# A search among films with (11-20) faces for a chosen surface energy

My question here is which of 8 films with (11-20) faces reaches a surface energy of 0.96 J/m², with a tolerance of 0.09 J/m². I answered it by calculating candidates one after another with PBEsol in VASP.

From earlier calculations, the mean nearest-neighbour distance of each candidate is already known. I list these values in the following table.

| candidate | crystal structure | film | mean nearest-neighbour distance (Å) |
|---|---|---|---|
| CoCu(11-20) | WC type | 6.1 Å | 2.3575 |
| MoN(11-20) | WC type | 4.3 Å | 2.0733 |
| AlAg(11-20) | R-3m | 5.8 Å | 2.6337 |
| Zn2TeSe(11-20) | R3m | 8.3 Å | 2.4506 |
| HfB2(11-20) | P6/mmm | 9.4 Å | 1.9996 |
| WMoB4(11-20) | R3m | 7.5 Å | 1.8955 |
| HfNbCN(11-20) | P3m1 | 6.2 Å | 2.0933 |
| Al3Ni(11-20) | R-3m | 4.2 Å | 2.5103 |

Among films with (11-20) faces, a larger mean nearest-neighbour distance has mostly gone together with a lower surface energy in earlier results, and I let this guide my choice.

1. For CoCu(11-20), the first candidate, I obtain 2.30 J/m².
2. This is too high, so I turned to a crystal with a larger mean nearest-neighbour distance: AlAg(11-20), whose mean nearest-neighbour distance is 2.6337 Å. It gives 1.02 J/m².

With this, I have found the crystal sought. The search took two runs.